At which strain along the line at right angles to a shortest lattice vector under uniaxial stress does HfPtTe2S2 (single layer) reach a film height of 3.25 Å, within 0.01 Å? I worked this out with PET-MAD-S 1.6 calculations in UPET 0.3.1. Only 0, +1, +2 and +3 % are available as settings for these runs.

First I tried +2 % and got 3.18 Å. Too low, but with only one run I couldn't tell which way to move. A second run at +3 % gave 3.14 Å. A straight line through the last two runs reaches the target at about +0.3 %. The nearest setting available is 0 %, which gave 3.25 Å. With that, the target of 3.25 Å is met within the tolerance, and the search is done.